At what biaxial strain in the (001) plane does the maximum atomic spin moment of Fe2CoCu (P2/m) reach 2.608 μB, within 0.005 μB? We answer this with PBE calculations in GPAW 26.7.0. Pick from 0, +1.2, +2.4 and +3.6 %. Those are the only settings we can run.

First run: at 0 %, we get 2.542 μB. Since the first setting was at the end of the list and gave a value that is too low, the remaining settings all lie on one side. We take +1.2 %. The result is 2.580 μB. From the last two runs, a linear estimate puts the target at about +2.1 %. We take +2.4 %, the closest available. It gives 2.609 μB. That is within the tolerance, so the search stops here.